**Tuning the lattice parameter a of CsPbBr3 (Pnma) by share of Cs replaced by Rb**

The question is which share of Cs replaced by Rb brings the lattice parameter a of CsPbBr3 (Pnma) to 9.6266 Å, within 0.0200 Å. Each run uses r2SCAN in the unnamed code. The search is limited to runs at 0, 25, 50, 75 and 100 %.

Run one: 50 %, with 9.7006 Å. That is too high, and one run does not show which way to go. A second run at 0 % gives 9.8528 Å. A linear estimate from the last two runs puts the target near 74 %. The closest setting, 75 %, yields 9.6386 Å. That is close enough to 9.6266 Å, within tolerance, so no further run is made.